Target: a mean nearest-neighbour distance of 2.793 Å for MgCdTe2 (P3m1), tolerance 0.002 Å. Variable: biaxial strain in the (0001) plane. Calculations: PBEsol in VASP. The set of permitted settings is -1.6, -0.8, 0, +0.8 and +1.6 %. Runs outside this set are not possible.

The search starts at 0 %, which gives 2.796 Å. Stretching a crystal usually moves its atoms apart. With the value too high, this points to -0.8 % as the next setting. Result: 2.787 Å. The results for the adjacent settings -0.8 % and 0 % enclose 2.793 Å, yet each lies outside the tolerance. The closest result belongs to 0 % and amounts to 2.796 Å. Joining the two results by a straight line gives an estimate of about -0.27 % for the target.